This study searches for the pressure that brings the lattice parameter c of WMoN2 (P-3m1) to 5.7272 Å, to within 0.0030 Å, using PBE calculations in Quantum ESPRESSO. Runs can be performed at 0, 4, 8 and 16 GPa, and at no settings in between.

A first calculation at 0 GPa returns 5.7493 Å.
At this point the result is too high. It is known that pressure usually shortens the lattice parameters. This points the search toward 4 GPa, where the value is 5.7335 Å.
Since the change was in the right direction but too small, the next calculation goes further, to 16 GPa, and gives 5.6899 Å.
With the target enclosed by the runs at 4 GPa and 16 GPa, the next calculation is placed at 8 GPa, where the result is 5.7184 Å.
Both neighbouring settings, 4 GPa and 8 GPa, miss the tolerance, although the target of 5.7272 Å lies between their results. The search therefore reports 4 GPa as the closest, with 5.7335 Å. Interpolating linearly between the two results gives an estimate of about 5.7 GPa.